Calculations with PET-OMat-S in UPET are used to search 10 crystals of space group Cmcm that contain aluminium for one with a density of 4.912 g/cm³, within 0.200 g/cm³. Only one candidate is calculated at a time.

The search is guided by the mean atomic mass, which is known for each candidate and given in the table below.

| candidate | mean atomic mass (u) |
|---|---|
| Al2GaP3 | 36 |
| ZrAl2O5 | 28 |
| TiAlAg2 | 73 |
| AlCoRu | 62 |
| Al3CoNiCu | 44 |
| MgAl2 | 26 |
| Al2GaAs3 | 58 |
| Li2Al | 14 |
| Al2GaSb3 | 81 |
| Al2GaN3 | 28 |

Earlier results for crystals of space group Cmcm that contain aluminium show that those with a higher mean atomic mass mostly have a higher density. This is used to guide the choice of the next candidate.

1. For TiAlAg2, taken first, the density comes out as 7.128 g/cm³.
2. As the result is too high, Al3CoNiCu is taken next, its mean atomic mass of 44 u being lower. The calculation gives 5.796 g/cm³.
3. A straight-line estimate gives a mean atomic mass of approximately 25 u for the target. Of the candidates left, MgAl2 lies nearest, at 26 u, and a value of 2.363 g/cm³ is found.
4. The linear estimate from the last two results is a mean atomic mass of about 39 u. Since Al2GaP3, at 36 u, is the closest candidate remaining, it is calculated next, giving 2.985 g/cm³.

On the basis of the results obtained and the rule used to guide the search, the required crystal is expected to have a mean atomic mass between 36 u and 44 u. None of the candidates not yet calculated falls within this interval. The closest value found is that of Al3CoNiCu, 5.796 g/cm³, and the search is therefore ended after four runs.